At which biaxial strain in the (001) plane does the density of Ge2N2O (Cmc2_1) come to 4.617 g/cm³, within 0.006 g/cm³? I used PET-MAD-S 1.6 calculations in UPET 0.3.1 to find out. Calculations are possible at -0.5, 0, +0.5 and +1 % only, and at no other setting.

The first run, at 0 %, gives 4.574 g/cm³.

So far the value is too low. Since stretching a crystal usually lowers its density, I moved to -0.5 %, which gives 4.615 g/cm³. That result lies close enough to the target of 4.617 g/cm³, and the search stops after two runs.